There are 12 crystals of space group R-3m to choose from. We want one whose mean nearest-neighbour distance is 2.1083 Å, within 0.0200 Å, and we calculate one candidate at a time with PBEsol in VASP.

Each candidate comes with a known mean atomic mass, as listed here.

| candidate | mean atomic mass (u) |
|---|---|
| Y6ScAlN8 | 44.8 |
| Zn2SeS | 60.4 |
| ScAlGeO | 40.1 |
| Li2HCl | 12.6 |
| ZrAg | 99.5 |
| HfTiSi2 | 70.6 |
| MgZn3O4 | 35.6 |
| NbMo4 | 95.3 |
| LiIn4F5 | 56.1 |
| Co3Ge2Se2 | 68.6 |
| ScGaP2 | 44.2 |
| InAg7O4 | 77.8 |

A trend from earlier results guides the choice. Among crystals of space group R-3m, those whose mean atomic mass is higher mostly have a mean nearest-neighbour distance that is larger. Our first calculation is for NbMo4. The mean nearest-neighbour distance is 2.6666 Å. Too high. To bring the value down, we move to a lower mean atomic mass. The next candidate is ScAlGeO with 40.1 u, and it gives 2.1165 Å. That value is near enough to the target, and we stop here with this crystal.